Dependence of the maximum zone-centre phonon frequency without LO shift of Ba2PCl (R-3m) on strain along [1-100] under uniaxial stress

This section determines the strain along [1-100] under uniaxial stress at which the maximum zone-centre phonon frequency without LO shift of Ba2PCl (R-3m) reaches 217 cm⁻¹, within 1 cm⁻¹, using LDA calculations in VASP 6.6.1. Runs can be carried out at 0, +1.5, +3 and +4.5 %, and at no other setting.

A first calculation at +4.5 % yields 214 cm⁻¹. The value from the first run, made at the end of the available range, is too low. The search accordingly moves to the settings that remain on one side, beginning with +1.5 %, which gives 220 cm⁻¹. By a linear estimate through the last two points, the target lies at about +3.0 %. The next run therefore uses +3 % and gives 217 cm⁻¹. The result therefore matches the target of 217 cm⁻¹ within the tolerance, and no further runs are needed.